For Mg2ZnO3 (I4/mmm), we are looking for the biaxial strain in the (100) plane that gives a mean nearest-neighbour distance of 2.1090 Å within 0.0020 Å. Each run is an LDA calculation in CP2K. The available settings are -1, -0.5, 0, +0.5 and +1 %, and nothing in between can be run.

First up is the run at 0 %, which gives 2.0970 Å. Our current value is too low, and stretching a crystal usually moves its atoms apart. That tells us which side to search, so the next setting was +1 %, giving 2.1094 Å. This is close enough to the target of 2.1090 Å, and we stop after two runs. For exactly 2.1090 Å, interpolation between the runs gives a setting of about +0.968 %.